The question addressed by these PBE calculations in VASP is at which share of Ge replaced by Si the density of Pt2Ge (P-62m) equals 16.2 g/cm³, within a tolerance of 0.1 g/cm³. Runs can be performed at 0, 33.3, 66.7 and 100 %, and at no settings in between.

The search begins at 100 %, with a result of 15.6 g/cm³. The opening run sat at one end of the available settings, and the value it produced was too low. The remaining candidates all lie on one side, so 33.3 % comes next. Its result is 15.9 g/cm³.

The last step went in the right direction but not far enough, so the next run is at 0 %, further on. It gives 16.2 g/cm³. This is within the tolerance of the target, so the search ends here.